At which biaxial strain in the (010) plane does the mean nearest-neighbour distance of SnSiO4 (Cmmm) come to 1.891 Å, within 0.002 Å? This is answered with PBE in GPAW. Values can be obtained at 0, +1, +2 and +3 %, but not in between.

A first run is made at 0 %. The result is 1.858 Å.

The result so far is too low. Since stretching a crystal usually moves its atoms apart, the next setting is +2 %. It gives 1.890 Å. This is within the tolerance. The search ends here.